Target transverse speed of sound among crystals that contain iron

The question here is which of the 12 crystals that contain iron comes to a transverse speed of sound of 4.2 km/s, to within 0.1 km/s. Calculations are done one candidate at a time, with MACE-MPA-0 in MACE.

Earlier calculations give the following values of mean nearest-neighbour distance for the candidates:

```
candidate      structure  mean nearest-neighbour distance (Å)
Fe5Ni4AgPt2         Pmm2                                2.609
Ti2FeMo             P2/m                                2.577
Fe2Co3Ni2Pd         Pmm2                                2.518
Al2FeCo          Heusler                                2.470
La3Al2FeO9        P4/mmm                                2.069
Mn3Fe3GeSn         P-6m2                                2.544
FeMo           CsCl type                                2.593
FeSi               P2_13                                2.259
ZnFeCo2Ni4          Pmm2                                2.492
NbAlFe2          Heusler                                2.566
MnFePt6           I4/mmm                                2.773
Ti2MnAl2FeCu2      P-4m2                                2.571
```

Among crystals that contain iron, a larger mean nearest-neighbour distance has mostly gone with a lower transverse speed of sound in earlier results. The search used this as a guide. Starting with FeMo, the calculated transverse speed of sound is 1.9 km/s. As the result falls short of the target, the next candidate has a smaller mean nearest-neighbour distance. La3Al2FeO9 (2.069 Å) yields 4.1 km/s. This crystal is therefore the one sought, and the search ends here.